The following question is considered: which of 10 crystals that contain oxygen has a minimum direct gap of 3.6 eV, within 0.1 eV? The minimum direct gap is obtained with B1WC in VASP, one candidate after another. All calculations were performed on structures that had been relaxed with HSE06 beforehand.

Values of the mean atomic mass, known beforehand for every candidate, are collected in the following table.

```
candidate           mean atomic mass (u)
Ca2GeO4 (I4/mmm)                    31.0
SiGeO4 (P2_1)                       27.5
HfO2 (Pca2_1)                       70.2
CuScO2 (R-3m)                       35.1
ZrSiO4 (I4_1/amd)                   30.6
VInO4 (I4_1/a)                      38.3
SiO2 (P6_3/mmc)                     20.0
ScVO4 (I4_1/amd)                    26.6
CdPbO3 (R-3)                        73.5
ScTaPb2O6 (P2_1/c)                  73.6
```

The selection makes use of the observation, from earlier results for crystals that contain oxygen, that a higher mean atomic mass is mostly accompanied by a smaller minimum direct gap.

1. The calculation is first performed for Ca2GeO4, yielding a minimum direct gap of 5.4 eV.
2. Since the value exceeds the target, a candidate with a higher mean atomic mass is chosen, namely VInO4 (38.3 u). The calculation yields 3.2 eV.
3. A linear estimate from the last two results puts the target at a mean atomic mass of about 37.0 u. The closest remaining candidate is CuScO2 (35.1 u), for which 3.7 eV is obtained.

With this, the crystal that was sought has been found.